## Search for a specified Young's modulus in crystals that contain selenium

Using PET-MAD-S 1.6 in UPET 0.3.1, we calculate the Young's modulus of 11 crystals that contain selenium one by one until a value of 109 GPa, within 2 GPa, is found. Earlier calculations provide the volume per atom of each candidate, listed as follows.

```
candidate     structure  volume per atom (Å³)
Bi4Se3SI4            Pm                 34.39
ScBSe3            I-4m2                 20.65
Ba3SeS2           P-6m2                 34.12
ZnCu2GeTeSe3         P1                 23.13
CdCu2SnSe2S2       Amm2                 22.84
InSe          rock salt                 25.23
Zn6Te5Se             Cm                 27.48
Hg5TeSe4          I-4m2                 30.90
MgZn4Te3Se2       I-4m2                 26.89
Zn5TeSe2S2        I-4m2                 22.48
MgCd3Se2S2         P3m1                 26.35
```

Among crystals that contain selenium, a larger volume per atom mostly goes with a lower Young's modulus, according to earlier results. The search uses this trend. The calculation begins with Zn5TeSe2S2 and yields 79 GPa. This is below the target, so a crystal with a smaller volume per atom is next: ScBSe3, with 20.65 Å³. It gives 109 GPa. This crystal meets the target, and no further candidates are examined.